## Finding the biaxial strain in the (0001) plane at which SiGe (wurtzite) has the desired volume per atom

Calculations with PBEsol, run in GPAW 26.7.0, are used to find the biaxial strain in the (0001) plane that gives SiGe (wurtzite) a volume per atom of 21.83 Å³ within 0.07 Å³. The available settings are limited to 0, +1.2, +2.4 and +3.6 %, and no runs can be made at other values.

The search begins at 0 %, with a result of 21.42 Å³. As stretching a crystal usually gives it more volume, and the present result is too low, the setting +1.2 % lies on the appropriate side. Its run gives 21.86 Å³. Since this is within the tolerance, the search is closed, having taken two runs in total. An interpolation between the runs places the exact target of 21.83 Å³ at about +1.12 %.